### The degree of spin polarisation near the Fermi level of crystals that contain gold compared with a target value

Among 14 crystals that contain gold, a crystal with a degree of spin polarisation near the Fermi level of 79.7 %, within 3.0 %, is sought. Calculations with PBEsol in FLEUR are carried out for one candidate after another. The geometries were taken from an earlier relaxation with PBE. The mean atomic mass of each candidate is already known and is listed below.

```
candidate     structure  mean atomic mass (u)
FeAuPd6          P4/mmm                 111.4
Fe2Co3Au3         P-4m2                 109.9
MnAuSi     half-Heusler                  93.3
K2FeAuH6         P4/mmm                  33.7
Ni3Au        Cu3Au type                  93.3
CrAu4              I4/m                 168.0
MnAuSb     half-Heusler                 124.6
Fe2Co2Au3          I4mm                 117.2
Au7Mo             Im-3m                 184.3
FeAu7             Im-3m                 179.3
VAu4               I4/m                 167.8
NdAuIrSi3         P-6m2                 102.9
NiAu            WC type                 127.8
MnAu2            I4/mmm                 149.6
```

A trend known from earlier results for crystals that contain gold was used: a higher mean atomic mass mostly goes with a lower degree of spin polarisation near the Fermi level.

The search begins with FeAu7, which gives 55.6 %. With the result too low, MnAu2 is taken next, as its mean atomic mass of 149.6 u is lower. It gives 4.7 %. Against expectation, MnAu2 gives a value further from the target. The mean atomic mass thus does not account for everything, and further candidates are calculated. With the result too low, K2FeAuH6 is taken next, as its mean atomic mass of 33.7 u is lower. It gives 80.9 %. The target 79.7 % is thereby met, so this crystal was taken as the one looked for.